The runs below seek the biaxial strain in the (100) plane at which W2Mo2SeS7 (Cm) has a band gap of 0.77 eV, within 0.01 eV. All of them were carried out with PBE+D3(BJ) in VASP 6.6.1. The settings available for runs are -2.4, -1.2, 0, +1.2 and +2.4 %, and each run uses exactly one of them.

At +2.4 %, the starting point, the calculation yields 0.66 eV. The search began at one end of the settings, where the result turned out too low. Only one direction was left open after that, and the following run, at 0 %, gave 0.81 eV. A linear estimate from the last two runs places the target near +0.6 %, so the next run is made at the nearest available setting, +1.2 %. It yields 0.77 eV. The target is reached at +1.2 %, with 0.77 eV. This took three runs in all.